The aim is to find, among 10 crystals that contain silicon, one with a band gap of 1.006 eV ± 0.060 eV. Candidates are calculated one by one with PBE in GPAW. Before these calculations, all structures had been relaxed with PBEsol.

We already have the mean atomic mass for every candidate, as follows.

| candidate | structure | mean atomic mass (u) |
|---|---|---|
| Ti3SiO8 | Cmmm | 25 |
| Si2PbN4 | P2_1/m | 46 |
| TiSiPb2O6 | P4/mmm | 59 |
| La2Ru6SiGe3 | P-6m2 | 94 |
| TiCo6SiGe5 | P6mm | 61 |
| TiSiSnC | Pmm2 | 52 |
| LaRu3SiGe | P-6c2 | 90 |
| TaSi | I-4m2 | 105 |
| Si10Ge5Sn | P1 | 48 |
| SiSn3O8 | C2/m | 43 |

For crystals that contain silicon, a higher mean atomic mass mostly goes with a smaller band gap. The choice of candidate follows this. Si10Ge5Sn is calculated first. The band gap is 0.453 eV. To bring the value up, a crystal with a lower mean atomic mass is chosen. This is Ti3SiO8 (25 u), which gives 1.623 eV. Linear estimate: a mean atomic mass of about 37 u. Nearest candidate left: SiSn3O8, with 43 u. Result: 1.385 eV. This is too high. A crystal with a higher mean atomic mass is next: Si2PbN4, with 46 u. It gives 0.980 eV. That is within the tolerance, so this crystal is the one sought. The search took four runs.